Among 9 sheets that contain zirconium, I searched for one with an effective hole mass of 0.22 mₑ, within 0.01 mₑ. The calculations used GLLB-SC in GPAW, one candidate per run. The crystal structures had been relaxed beforehand with PBE+D3(BJ), a different method from the one used here.

Each candidate's minimum direct gap is known from earlier calculations, as follows:

| candidate | form | minimum direct gap (eV) |
|---|---|---|
| ZrGeTe4 | single layer | 1.250 |
| Zr2PtSnS8 | single layer | 1.904 |
| ZrBrN | 2 layers | 3.515 |
| ZrHfS4 | 3 layers | 2.105 |
| ZrS2 | single layer | 2.972 |
| ZrHfSe4 | 2 layers | 0.994 |
| ZrHf3S8 | single layer | 2.285 |
| ZrHfSe2S2 | single layer | 1.464 |
| ZrSeS | 2 layers | 2.031 |

The choice was guided by earlier results for sheets that contain zirconium. In those, a larger minimum direct gap mostly came with a larger effective hole mass.

The first candidate is ZrS2. Its effective hole mass comes out as 0.32 mₑ. The value is too high. Next came ZrHf3S8, with a smaller minimum direct gap of 2.285 eV. That gives 0.30 mₑ. Too high, so I picked Zr2PtSnS8, whose minimum direct gap is smaller at 1.904 eV. Its result is 0.59 mₑ. The rule of thumb doesn't hold for Zr2PtSnS8. Its result moved away from the target, so minimum direct gap is not the whole story. Since the value was above the target, we chose a crystal with a smaller minimum direct gap. The choice was ZrHfSe4, at 0.994 eV, which gave 0.22 mₑ. That settles it, after four runs in total.